We looked for a crystal with a bulk modulus of 237.69 GPa, within 6.00 GPa, among 9 crystals that contain silicon. Each candidate was calculated in turn with PET-OMAD-S in UPET 0.3.1. Earlier calculations had already given the formation energy for every candidate. These values are collected below.

| candidate | formation energy (eV/atom) |
|---|---|
| Si10GeSn4C (Pm) | 0.20 |
| Si3N4 (P6_3/m) | −1.25 |
| W3MoSi5Ge3 (P4mm) | −0.32 |
| SiGePbN4 (I2_12_12_1) | −0.06 |
| W4Si7Ge (Imm2) | −0.38 |
| InSiB (P6_3/mmc) | 0.32 |
| TaSi2Ge2C (Cm) | 0.29 |
| WSiC2 (Cm) | 0.31 |
| Pd2SiGe (Pmc2_1) | −0.56 |

Previous results had indicated that, among crystals that contain silicon, a higher formation energy usually meant a lower bulk modulus, and candidates were chosen with this in view. The search began with Pd2SiGe, which gave 146.59 GPa. This was too low, so a crystal with a lower formation energy was taken next: Si3N4, whose formation energy was −1.25 eV/atom. It gave 236.20 GPa. With this, the crystal in question had been found, and the search concluded.